Steering the band gap of Ga2O3 (corundum) with the uniaxial strain along z

At what uniaxial strain along z does the band gap of Ga2O3 (corundum) reach 2.79 eV, within 0.01 eV? Calculations with PBEsol in the unnamed plane-wave code answer the question. Runs were possible at a fixed set of values, namely -3, -2.25, -1.5, -0.75 and 0 %.

At 0 %, the first calculation yields 2.70 eV. The first result, from an end of the range, was too low. All remaining settings lie on one side of it. The next choice is -0.75 %. That run returns 2.77 eV. That was the right direction, just too short a step. So we push on to -2.25 %. The result is 2.89 eV. The runs at -2.25 % and -0.75 % bracket the target. A run at -1.5 %, in between, gives 2.83 eV. Here the search comes up empty. The target of 2.79 eV falls between the results of the neighbouring settings -1.5 % and -0.75 %. Neither one is close enough. -0.75 % comes nearest, with 2.77 eV. Interpolating in a straight line suggests the target would be reached at about -1.00 %.